**Searching crystals that contain arsenic for a target density of states near the Fermi level**

Here the question is which of 10 crystals that contain arsenic gives a density of states near the Fermi level of 0.370 states/eV per atom. A deviation of 0.020 states/eV per atom is allowed. The density of states near the Fermi level is calculated candidate by candidate, using PBE in ABINIT. The structures came from an earlier relaxation. That relaxation used PBEsol. Each candidate comes with a known mean atomic mass. The values are listed here.

```
candidate     structure  mean atomic mass (u)
BaHgAs         P6_3/mmc                   138
AlAg2Pt2As         P4mm                   118
InBAsP             P3m1                    58
Sc2TaVAl2As2         Pm                    66
AlIn2AsN2          P3m1                    60
AlAg2Ir2As         P4mm                   117
GaBSbAs            P3m1                    69
AlGaAsP3           P3m1                    44
InBSbAs            P3m1                    81
Ga3InAsN3          P3m1                    55
```

Among crystals that contain arsenic, a higher mean atomic mass mostly goes with a higher density of states near the Fermi level. Earlier results show this. We use it to pick the next candidate. The search begins with AlAg2Pt2As. The density of states near the Fermi level is 0.544 states/eV per atom. This lies above the target. A lower mean atomic mass should help. InBSbAs is taken next, with a mean atomic mass of 81 u. The result is 0.406 states/eV per atom. A linear estimate points to a mean atomic mass of roughly 71 u. Of the remaining crystals, GaBSbAs is closest, with 69 u. The calculation gives 0.376 states/eV per atom. This is the crystal we were looking for.